**Matching a desired density among crystals of space group P6mm**

The task is to pick out, among 12 crystals of space group P6mm, one with a density of 3.3 g/cm³, within 0.2 g/cm³. Each candidate is calculated in turn with PBE in the unnamed code.

What is known beforehand is the mean atomic mass of each crystal, listed in the table below.

| candidate | mean atomic mass (u) |
|---|---|
| Be3TeSe2 | 52.1 |
| In3PS3 | 67.4 |
| HfNbSe4 | 97.9 |
| In3As | 104.8 |
| In2TeBr4 | 96.7 |
| Mg2BeS3 | 25.6 |
| BiO | 112.5 |
| ScSbS3 | 52.6 |
| PbBiH3 | 83.8 |
| Si6As | 34.8 |
| IrRuSi3 | 75.5 |
| Ta3B2N | 96.4 |

The choice is guided by a trend seen in earlier results for crystals of space group P6mm: those with a higher mean atomic mass mostly have a higher density as well.

The search starts with In3As, which gives 5.2 g/cm³. Being too high, the result points towards a lower mean atomic mass, so PbBiH3 is tried next. Its mean atomic mass is 83.8 u, and it yields 7.6 g/cm³. Against expectation, PbBiH3 takes the value away from the target. The mean atomic mass alone cannot decide the matter, and the search goes on. Since the value is above the target, the search moves to a crystal with a lower mean atomic mass, namely Si6As (34.8 u), which gives 3.3 g/cm³. That falls inside the tolerance, so this is the crystal the search set out to find.